At which biaxial strain in its plane does the minimum direct gap of InSe (single layer) come to 1.561 eV? The answer is found by calculations with PBE in ABINIT. A deviation of up to 0.020 eV is accepted. Only the settings -1.5, -0.75, 0, +0.75 and +1.5 % are available for runs.

A first calculation is made at +0.75 %. It returns 1.316 eV. This value is too low. A single run does not show which direction raises it. A second run is therefore made at +1.5 %. It gives 1.200 eV. The last two results define a straight line. This line meets the target at about -0.83 %. The next run uses the nearest setting, -0.75 %, and gives 1.562 eV. The target of 1.561 eV is reached within the tolerance. The search stops after three runs.